The target is a net spin moment per atom of 1.187 μB, with a tolerance of 0.040 μB, among 10 crystals that contain iron. Each candidate is calculated separately with PBEsol in SIESTA. The crystal structures were relaxed with r2SCAN beforehand, and these calculations use those geometries. Earlier calculations already provide the density of states near the Fermi level of all candidates:

| candidate | DOS within 0.2 eV of the Fermi level (states/eV per atom) |
|---|---|
| Ba2Fe2Se2Br2O (I4/mmm) | 0.53 |
| Fe2NiPt5 (I4/mmm) | 1.00 |
| Fe2PtSi (F-43m) | 0.65 |
| Fe3Pd3Pt2 (P-4m2) | 0.89 |
| Fe2PdPt5 (I4/mmm) | 1.08 |
| SrYFe2O5 (P4/mmm) | 0.42 |
| Sr2TaFeO6 (P4/mmm) | 0.25 |
| FeHSeO (Pm) | 0.43 |
| Fe3Co3Pt2 (P-4m2) | 1.00 |
| Fe2CoNi3Pt2 (Pmmm) | 0.66 |

Earlier results for crystals that contain iron show that those with a higher density of states near the Fermi level mostly have a larger net spin moment per atom. That guides the choice of the next candidate.

The first candidate is Ba2Fe2Se2Br2O, with a net spin moment per atom of 0.871 μB.

To bring the value up, the next candidate has a higher density of states near the Fermi level: Fe2CoNi3Pt2 (0.66 states/eV per atom). The result is 1.316 μB.

A linear estimate from the last two points places the target near a density of states near the Fermi level of 0.62 states/eV per atom. The nearest candidate left is Fe2PtSi (0.65 states/eV per atom), which gives 1.296 μB.

No hit this time. The computed values point to a density of states near the Fermi level between 0.53 states/eV per atom and 0.65 states/eV per atom for the crystal we are after, and no remaining candidate sits in that range. Fe2PtSi came closest with 1.296 μB.